One at a time, 11 crystals that contain tin are calculated with PBE+D3(BJ) in VASP until one has a maximum atomic spin moment of 0.93 μB, within 0.04 μB. The table lists the volume per atom for each candidate, taken from earlier calculations.

| candidate | structure | volume per atom (Å³) |
|---|---|---|
| ReSnS4 | P2_1/m | 19.974 |
| ReSnTe2S2 | P-6m2 | 22.811 |
| VSn3Se2S6 | P2/m | 21.989 |
| NbVSn2Se8 | P2/m | 23.017 |
| CdCu2SnO4 | C2 | 15.275 |
| Hf2VSnSe8 | P-3m1 | 23.283 |
| VSn3SeS7 | P3m1 | 21.674 |
| VSnSe2S2 | C2/m | 21.284 |
| VSn3Se4S4 | P-3m1 | 22.466 |
| VSnS4 | C2/m | 19.512 |
| VSnSe4 | C2/m | 22.297 |

Earlier results for crystals that contain tin show that those with a larger volume per atom mostly have a larger maximum atomic spin moment. This guides the choice here, though the rule is drawn from crystals that contain tin only.

For ReSnS4, the first candidate, the maximum atomic spin moment is 0.51 μB. Since the value is too low, VSn3Se4S4 is chosen for its larger volume per atom of 22.466 Å³. Its result is 1.33 μB. Linear estimate from the last two results: a volume per atom of about 21.250 Å³. The closest remaining candidate is VSnSe2S2, at 21.284 Å³. It gives 0.91 μB. This crystal is the one sought. The search is complete after three runs.